### Screening point defects in crystals that contain rhodium for a chosen substitution energy

Which of 14 point defects in crystals that contain rhodium has a substitution energy of 0.29 eV, within 0.06 eV? The substitution energy is calculated with PET-MAD-S 1.6 in UPET, one candidate at a time. Known values of distance to the site's neighbours from earlier calculations:

```
candidate   crystal structure                                                              defect  mean distance to neighbours (Å)
YRh3B                   Pm-3m                                          Hf-doped, cell of 35 atoms                            2.867
ThRhSi3                  I4mm                                          Al-doped, cell of 25 atoms                            2.522
Al4CuRh                  I422                                          Zn-doped, cell of 24 atoms                            2.983
LaRhGe3                  I4mm                                          Sn-doped, cell of 25 atoms                            2.688
Li2Ga4PtRh               R-3m  Sn-doped, +2% biaxial strain in the (0001) plane, cell of 32 atoms                            2.910
RhO2                 P4_2/mnm                                          In-doped, cell of 24 atoms                            2.078
CuRh2Se4               spinel                                          Bi-doped, cell of 28 atoms                            2.674
Al5Rh4Ir                 P4/m                                          Ga-doped, cell of 30 atoms                            2.583
RhIr3O8                  Cmmm                                          In-doped, cell of 24 atoms                            2.092
Rh                        fcc                                          Zn-doped, cell of 27 atoms                            2.686
Rh2Ru5                   C2/m                                          Au-doped, cell of 35 atoms                            2.740
Li4HgRh2Si                R3m                                          Ge-doped, cell of 32 atoms                            2.568
PtRhO4                   Cmmm                                          Bi-doped, cell of 24 atoms                            2.103
RhGe                    P2_13                                          As-doped, cell of 32 atoms                            2.877
```

For point defects in crystals that contain rhodium, earlier results link a larger distance to the site's neighbours to a higher substitution energy in most cases, which guides the choice of candidate.

1. For Hf-doped YRh3B, the first candidate, the substitution energy is -0.27 eV.
2. Too low. Moving to a larger distance to the site's neighbours, the next candidate is Zn-doped Al4CuRh (2.983 Å), which yields 0.42 eV.
3. A linear estimate from the last two results points to a distance to the site's neighbours of about 2.961 Å. The nearest remaining candidate is Sn-doped Li2Ga4PtRh, at 2.910 Å, which gives 0.27 eV.

This is the crystal that was looked for, and the search ends.